Which of these 11 sheets that contain oxygen has a density of states near the Fermi level of 0.770 states/eV per atom, give or take 0.030 states/eV per atom? We work through them one by one with rev-vdW-DF2 runs in VASP.

Each candidate's mean nearest-neighbour distance is known from previous calculations and listed below.

| candidate | form | mean nearest-neighbour distance (Å) |
|---|---|---|
| CuSn2O3 | 2 layers | 2.15 |
| CuO2 | single layer | 1.93 |
| IrO2 | turned 180°, O over O | 2.03 |
| FeClO | single layer | 2.05 |
| GaCuO2 | 2 layers | 1.90 |
| CuSn3O4 | single layer | 2.06 |
| CoO2 | turned 180°, O over O | 1.87 |
| VClO | 2 layers | 2.08 |
| In2O | turned 180°, In over In | 2.43 |
| MnOF | 2 layers | 1.90 |
| CuPbO2 | single layer | 2.05 |

In earlier results for sheets that contain oxygen, those with a larger mean nearest-neighbour distance mostly showed a lower density of states near the Fermi level. So we lean on the mean nearest-neighbour distance when choosing.

The first run is IrO2, giving 0.836 states/eV per atom.

Since the value exceeds the target, the next candidate is FeClO, whose mean nearest-neighbour distance is larger at 2.05 Å. Its result is 1.026 states/eV per atom.

Not what the rule of thumb predicted: FeClO is further off. Mean nearest-neighbour distance isn't everything here. On to the next. Since the value exceeds the target, the next candidate is VClO, whose mean nearest-neighbour distance is larger at 2.08 Å. Its result is 0.785 states/eV per atom.

So this crystal is the one the search was after. Done after three runs.